### Screening of crystals that contain zirconium by longitudinal speed of sound

One candidate at a time, SevenNet-0 calculations in SevenNet are used to find which of 10 crystals that contain zirconium reaches a longitudinal speed of sound of 6.8 km/s, to within 0.1 km/s. Values of mean nearest-neighbour distance for the candidates are known from earlier calculations and are given in the following table.

| candidate | structure | mean nearest-neighbour distance (Å) |
|---|---|---|
| ZrAl2PbO6 | P4/mmm | 2.0027 |
| ZrHfW2Mo2 | Imm2 | 2.8391 |
| ZrHfTiGeO8 | I-4 | 1.8830 |
| Zr2GeO6 | C222 | 1.8554 |
| Zr2Nb3N5 | C2/m | 2.2228 |
| MgZrAl2O6 | P4/mmm | 1.9726 |
| SrZrNi2Sb2 | R3m | 2.6653 |
| ZrSi2C3 | P6_3mc | 1.9325 |
| Sr2ZrRuO6 | C2/m | 2.1302 |
| Ba3Zr2O7 | I4/mmm | 2.2891 |

Earlier results for crystals that contain zirconium show that those with a larger mean nearest-neighbour distance mostly have a lower longitudinal speed of sound. This trend, which holds for crystals that contain zirconium, was used to guide the choice. Starting with ZrSi2C3, a longitudinal speed of sound of 8.3 km/s is obtained. Above target, hence a candidate with a larger mean nearest-neighbour distance: Ba3Zr2O7 (mean nearest-neighbour distance 2.2891 Å) gives 5.8 km/s. From a straight line through the latest two points, a mean nearest-neighbour distance of about 2.1465 Å is expected. Sr2ZrRuO6 (2.1302 Å) is calculated next: 6.2 km/s. Since the result is too low, ZrAl2PbO6 follows, its mean nearest-neighbour distance being smaller at 2.0027 Å. It gives 6.8 km/s. This matches the target within the tolerance, and the search ends with this crystal.